Here we search 11 crystals that contain phosphorus for a band gap of 0.829 eV, allowing 0.060 eV either way. Every calculation is a revPBE+D3 run in GPAW 26.7.0, made for one candidate before moving on. All geometries were taken from earlier relaxations with PBEsol. Each candidate's mean atomic mass is available in advance, and the values are set out below.

| candidate | mean atomic mass (u) |
|---|---|
| In6As5P (P3m1) | 91.2 |
| Al5InP6 (P3m1) | 36.3 |
| Ga6As5P (P3m1) | 68.7 |
| SrCaPBr (P4/mmm) | 59.6 |
| In3BiAsP (Imm2) | 109.9 |
| Al6As5P (P3m1) | 47.3 |
| AlGa2As2P (I-4m2) | 57.9 |
| In6BiSbAs2P2 (C2) | 102.6 |
| Zn2PI (P3m1) | 72.2 |
| In3SbAsP (Imm2) | 95.4 |
| Ga2AsP (Cm) | 61.3 |

We are guided by earlier results for crystals that contain phosphorus: within this group, a higher mean atomic mass mostly goes with a smaller band gap.

The search opens with AlGa2As2P, which gives 1.471 eV.

Too high, so a higher mean atomic mass is wanted. We take In6As5P (91.2 u), which yields 0.000 eV.

Drawing a straight line through the two most recent results, we expect the target near a mean atomic mass of 72.4 u. The closest remaining candidate is Zn2PI, at 72.2 u, which yields 0.873 eV.

This is the crystal that meets the target of 0.829 eV, and we stop after three runs.